The aim is to find the strain along [110] under uniaxial stress for which C (diamond) has a volume per atom of 5.527 Å³, to within 0.008 Å³. Calculations with PBEsol, carried out in Quantum ESPRESSO 7.5, serve this purpose. For this purpose, computations are limited to the values -2.4, -1.6, -0.8 and 0 %.

The first run, at -0.8 %, gives 5.589 Å³. It is known that stretching a crystal usually gives it more volume. As the value at this stage is too high, the search proceeds to -2.4 %, which gives 5.511 Å³.

Since the runs at -2.4 % and -0.8 % enclose the target, a setting between them, -1.6 %, is chosen next. It yields 5.550 Å³. The target of 5.527 Å³ is bracketed by the results for -2.4 % and -1.6 %, which are neighbours among the available settings, and neither is within the tolerance. The setting -2.4 % comes nearest, with 5.511 Å³, and a straight-line interpolation suggests that the target corresponds to about -2.07 %.